Question: at which biaxial strain in the (100) plane does the volume per atom of Cd3Br4Cl2 (P-1) reach 27.5 Å³, within 0.1 Å³? Calculations with rev-vdW-DF2 in VASP answer it. Runs can be made only at -3.6, -2.4, -1.2 and 0 %. Settings in between cannot be run.

First run: 0 %, giving 27.9 Å³. Because stretching a crystal usually gives it more volume and the current value is too high, the next setting to try is −2.4 %. This yields 27.1 Å³.

By a linear estimate the target lies near −1.2 %. The nearest setting available is −1.2 %. Result: 27.5 Å³. That meets the tolerance, and the search stops after three runs.